Which of the crystals that contain lanthanum reaches a given volume per atom

The question here is which of 10 crystals that contain lanthanum reaches a volume per atom of 15.917 Å³, within 0.500 Å³. Candidates are calculated one after the other with RPBE, using GPAW 26.7.0.

The search uses the mean atomic mass of each candidate, already known and given in this table.

| candidate | mean atomic mass (u) |
|---|---|
| LaP (rock salt) | 84.94 |
| LaNbO4 (P-4m2) | 49.30 |
| LaPd2Si2 (I4/mmm) | 81.58 |
| LaTaP2I2 (R-3m) | 105.93 |
| LaPd3 (Cu3Au type) | 114.54 |
| LaPd2As2 (I4/mmm) | 100.32 |
| LaRu2P2 (I4/mmm) | 80.60 |
| LaBi3 (Cu3Au type) | 191.46 |
| LaYO3 (P3m1) | 55.16 |
| LaAl4 (I4/mmm) | 49.37 |

The choice of candidates is guided by earlier results for crystals that contain lanthanum. In these, a higher mean atomic mass has mostly come with a larger volume per atom. First, LaRu2P2 is calculated. Its volume per atom is 18.246 Å³. That is above the target. The next candidate therefore has a lower mean atomic mass: LaYO3, at 55.16 u, which gives 15.675 Å³. This crystal fits the search, and no further candidates are needed.